Finding the biaxial strain in its plane that gives Al2TeSe (single layer) a chosen mean nearest-neighbour distance

We seek the biaxial strain in its plane at which Al2TeSe (single layer) has a mean nearest-neighbour distance of 2.5129 Å, to within 0.0020 Å, and we use PBEsol in VASP 6.6.1 to find it. We can run the calculation only at -1, 0, +1 and +2 %.

We begin at 0 % and obtain 2.5176 Å.
So far the value is too high. Given that stretching a crystal usually moves its atoms apart, the search turns to −1 %, where the calculation yields 2.5090 Å.
Between the neighbouring settings −1 % and 0 % the result passes the target of 2.5129 Å, but neither of them lands within the tolerance. The nearest result belongs to −1 % and equals 2.5090 Å. A straight line through both results meets the target at roughly −0.5 %.